For 13 crystals that contain oxygen, the question is which one has a density of 7.8 g/cm³, give or take 0.2 g/cm³. The density of each candidate is calculated in turn with SevenNet-0+D3(BJ) in SevenNet. The mean atomic mass is already known for every candidate and is listed below.

```
candidate       structure  mean atomic mass (u)
Zr3HfO8             I-42m                  48.3
SrTaNO2              P4mm                  62.9
TiAl2PbO6          P4/mmm                  40.5
BaSrHfTiO6           Pmmm                  54.7
Li8Ge2SO7              Pm                  19.2
SiCO4              P6_3mc                  17.3
GaCuO2             Pna2_1                  41.3
ScTaGe2O8           I-4m2                  41.6
ZrAl2PbO6          P4/mmm                  44.8
ScAl2GaO6              Cm                  26.5
SrCa2Zr2Nb2O12       R-3m                  38.3
Cu2BiSbO4          P2_1/m                  65.2
Sr2HfSnO6            I4/m                  56.8
```

For crystals that contain oxygen, earlier results suggest that the density is mostly higher where the mean atomic mass is higher. Candidates are chosen with this in mind. The first candidate is ScTaGe2O8, and its density comes out as 6.1 g/cm³. That is too low, so a crystal with a higher mean atomic mass comes next: Sr2HfSnO6, with 56.8 u. It gives 7.0 g/cm³. The result falls short of the target. Moving to a higher mean atomic mass, the next candidate is SrTaNO2 (62.9 u), which gives 7.8 g/cm³. With this result, the search has found its crystal.